The aim is to find, among 11 crystals of space group P6_3/mmc that contain carbon, one whose elastic constant C12 comes to 71.6 GPa, within 4.0 GPa. I ran SevenNet-0 in SevenNet 0.13.0 for one candidate at a time. Here are the candidates with their formation energy, as found in earlier calculations:

| candidate | formation energy (eV/atom) |
|---|---|
| Zr2TaC | -0.34 |
| Ta3Al3C5 | -0.40 |
| Zr2AlC | -0.68 |
| Zr2CO | -1.71 |
| Nb3Al3C5 | -0.37 |
| Hf2GaC | -0.79 |
| TaW3C2 | 0.01 |
| Zr2TiC | -0.38 |
| Zr2TeC | -0.93 |
| Zr2SeC | -1.21 |
| ZrW3C2 | 0.02 |

I chose candidates using a trend from earlier results for crystals of space group P6_3/mmc that contain carbon. Within this group, a higher formation energy is mostly accompanied by a higher elastic constant C12. I calculated Zr2TaC first. The result was 127.8 GPa. To bring the value down, I turned to a crystal with a lower formation energy. That was Zr2TeC, at -0.93 eV/atom, which gave 74.9 GPa. That matches the target of 71.6 GPa within the tolerance, which makes this crystal the one sought. The search took two runs.